## Screening crystals that contain cadmium for a chosen onset of strong absorption

Among 8 crystals that contain cadmium, one with an onset of strong absorption of 2.06 eV is sought. The tolerance is 0.20 eV. Candidates are calculated one after another with HSE06 in VASP 6.6.1.

Earlier calculations give the minimum direct gap for every candidate. They are listed below.

<table>
<tr><th>candidate</th><th>structure</th><th>minimum direct gap (eV)</th></tr>
<tr><td>CdCu2SiTe4</td><td>Ama2</td><td>1.239</td></tr>
<tr><td>CsCdF3</td><td>cubic perovskite</td><td>6.513</td></tr>
<tr><td>NaCdF3</td><td>cubic perovskite</td><td>6.471</td></tr>
<tr><td>KCdF3</td><td>cubic perovskite</td><td>6.848</td></tr>
<tr><td>CdCu2SiTe4</td><td>I-42m</td><td>1.313</td></tr>
<tr><td>Ba3CdO4</td><td>Amm2</td><td>1.564</td></tr>
<tr><td>CdGeP2</td><td>I-42d</td><td>1.708</td></tr>
<tr><td>RbCdF3</td><td>cubic perovskite</td><td>6.782</td></tr>
</table>

Within crystals that contain cadmium, the onset of strong absorption is mostly higher where the minimum direct gap is larger. This rule from earlier results directs the search. A first calculation for KCdF3 yields an onset of strong absorption of 7.11 eV. The value is above the target. The next candidate should have a smaller minimum direct gap. CdCu2SiTe4 (Ama2) has 1.239 eV, and it gives 2.03 eV. The tolerance is met. The search ends after two runs.